Search among 11 crystals of three elements for a minimum direct gap of 2.02 eV, within 0.10 eV. Method: PBE+D3(BJ)-ATM in the unnamed plane-wave code, one candidate per run.

The table below lists the mean nearest-neighbour distance of every candidate, taken from earlier calculations.

| candidate | structure | mean nearest-neighbour distance (Å) |
|---|---|---|
| AlPO4 | I-4 | 1.5765 |
| NaNbO3 | R3c | 1.9927 |
| BaSnO3 | cubic perovskite | 2.2482 |
| ZrTiO4 | P4/mmm | 2.1291 |
| ScInN2 | P4/mmm | 2.2839 |
| W2Te3Se | P3m1 | 2.6663 |
| NaNbO3 | R-3 | 1.9857 |
| ZrPtS4 | P2/m | 2.4526 |
| TiSiO4 | P2_1/c | 1.8050 |
| Sc3GaN4 | P4/mmm | 2.1748 |
| LiScS2 | R-3m | 2.5702 |

For crystals of three elements, earlier results indicate that minimum direct gaps mostly fall as mean nearest-neighbour distances rise. Candidates are chosen accordingly.

First candidate: AlPO4. Its minimum direct gap is 5.85 eV. A candidate with a larger mean nearest-neighbour distance should bring the value down. The next one is ScInN2, whose mean nearest-neighbour distance is 2.2839 Å, and it gives 0.87 eV. From a straight line through the last two points, the target corresponds to a mean nearest-neighbour distance of about 2.1205 Å. ZrTiO4, at 2.1291 Å, comes nearest among those left and yields 1.47 eV. By a linear estimate from the last two results, the target lies at about 1.9872 Å in mean nearest-neighbour distance. Next is NaNbO3 (R-3) (1.9857 Å): 4.12 eV. Too high. Next is NaNbO3 (R3c), with the larger mean nearest-neighbour distance of 1.9927 Å, giving 2.88 eV. The search ended without a match. The results so far and the search rule place the wanted mean nearest-neighbour distance between 1.9927 Å and 2.1291 Å. No untried candidate falls in that range. The closest result was for ZrTiO4, at 1.47 eV.